Target: a minimum optical phonon frequency of 132.5 cm⁻¹ for GaInO3 (R3c), within 0.6 cm⁻¹. Setting varied: biaxial strain in the (0001) plane. Method: PBEsol in VASP. Values are available at -3, -1.5, 0, +1.5 and +3 %. Other settings have no entries.

We start at 0 %. This gives 133.7 cm⁻¹. This is above the target, and the direction is not yet known. The next run is at +1.5 % and gives 130.8 cm⁻¹. No available setting works. 0 % gives a result on one side of 132.5 cm⁻¹ and +1.5 % on the other. They are neighbours. Both miss the tolerance. The nearest result is 133.7 cm⁻¹, from 0 %. Interpolating between the two gives about +0.6 %.